Task: find the biaxial strain in the (001) plane at which CaLi2GeO4 (I-42m) has a density of 3.598 g/cm³ (tolerance 0.007 g/cm³). Calculations are run with PBEsol in Quantum ESPRESSO. No settings other than 0, +1.5, +3 and +4.5 % can be run.

The first run is made at +1.5 %. Result: 3.643 g/cm³. The value so far is too high. Since stretching a crystal usually lowers its density, the next setting was taken on the side this indicates: +4.5 %, which gave 3.543 g/cm³.

The last two runs, joined by a straight line, put the target near +2.9 %. At +3 %, the nearest available setting, 3.597 g/cm³ is obtained. The target of 3.598 g/cm³ is met at +3 % (3.597 g/cm³). Total: three runs.

The table below lists each run described above, in the sequence in which it was made.

| strain (%) | density (g/cm³) |
|---|---|
| 1.5 | 3.643 |
| 4.5 | 3.543 |
| 3 | 3.597 |